### Pressure required for a target change in volume per atom in Co4Si3Ge (P2_1)

This search looks for the pressure that gives Co4Si3Ge (P2_1) a change in volume per atom of -2.212 %, with a tolerance of 0.200 %. All runs use PBE in the unnamed plane-wave code. Runs are available only at 2.5, 5, 7.5 and 10 GPa.

The run at 7.5 GPa comes first and gives -3.336 %. This is too low, and one run does not show which way to go. A second run at 10 GPa gives -4.314 %.

A straight line through the last two runs reaches the target at about 4.6 GPa. The nearest available setting, 5 GPa, gives -2.297 %. This is within the tolerance. The search ends after three runs.

The following table gives every run described above, in order of execution.

\begin{tabular}{lr}
\hline
pressure (GPa) & change in volume (\%) \\
\hline
7.5 & -3.336 \\
10 & -4.314 \\
5 & -2.297 \\
\hline
\end{tabular}